The question is which of 13 crystals that contain germanium reaches an effective electron mass of 0.350 mₑ, to within 0.020 mₑ. Each candidate is calculated in turn using GLLB-SC in GPAW. All structures used here had first been relaxed with r2SCAN. The minimum direct gap of each candidate is known from earlier calculations and is listed in the table below.

```
candidate           minimum direct gap (eV)
Si5Ge (P-3m1)                           1.5
Ge2Sn6Te2Se5S (Pm)                      1.4
Si3GeO8 (Pmmm)                          6.6
MgGeAs2 (I-42d)                         1.6
ZnGeN2 (R-3m)                           2.1
GeSn2Te2Se (P3m1)                       0.7
SiGeO4 (Imm2)                           7.5
GeO2 (Fd-3m)                            5.6
Si4GePbN8 (Pm)                          3.1
Si3GeO8 (C2/m)                          6.6
Zr3Ge3N8 (C2)                           3.4
Hf2SiGeO8 (Cmm2)                        5.3
SiGeO4 (C2)                             7.7
```

The next candidate was chosen using a trend from earlier results for crystals that contain germanium: a larger minimum direct gap mostly goes with a larger effective electron mass. We start with SiGeO4 (C2), which gives an effective electron mass of 0.703 mₑ. This is too high, so a crystal with a smaller minimum direct gap is next: Si4GePbN8, whose minimum direct gap is 3.1 eV. It gives 0.564 mₑ. Because this is too high, we move to a smaller minimum direct gap and calculate GeSn2Te2Se, whose minimum direct gap is 0.7 eV. This gives 0.309 mₑ. From a straight line through the last two results, the target should lie at a minimum direct gap of about 1.1 eV. Ge2Sn6Te2Se5S, at 1.4 eV, is the nearest of those left and gives 0.363 mₑ. This crystal meets the target within the tolerance, which ended the search after four runs.